We sought which of 11 crystals that contain molybdenum has a transverse speed of sound of 3.200 km/s, within 0.060 km/s, calculating the transverse speed of sound one candidate at a time with EAM in LAMMPS 22 Jul 2025.

The following table collects the mean nearest-neighbour distances of the candidates, which are known from earlier calculations.

| candidate | structure | mean nearest-neighbour distance (Å) |
|---|---|---|
| TiPt4Mo | F-43m | 2.7212 |
| WMo | Cmmm | 2.7391 |
| TaW5Mo2 | Pm | 2.7338 |
| Pd5Pt3Mo4 | C2 | 2.7718 |
| AgMo3 | P2/m | 2.7043 |
| TaW2Mo | Pmmm | 2.7651 |
| Ta2CoMo | Heusler | 2.7392 |
| AgPtMo2 | Pmm2 | 2.7880 |
| AlPtMo6 | Pm-3 | 2.5999 |
| W5Mo3 | P2 | 2.7361 |
| Ti2CuMo9 | C2/m | 2.6982 |

For crystals that contain molybdenum, earlier results indicate that the transverse speed of sound is mostly lower where the mean nearest-neighbour distance is larger. We use this to guide the choice.

The first candidate is TiPt4Mo, with a calculated transverse speed of sound of 1.884 km/s. Being too low, this led us to a candidate with a smaller mean nearest-neighbour distance, namely AlPtMo6 (2.5999 Å), for which the calculation gives 3.183 km/s. This crystal is therefore the one that was looked for, and the search ends after two runs.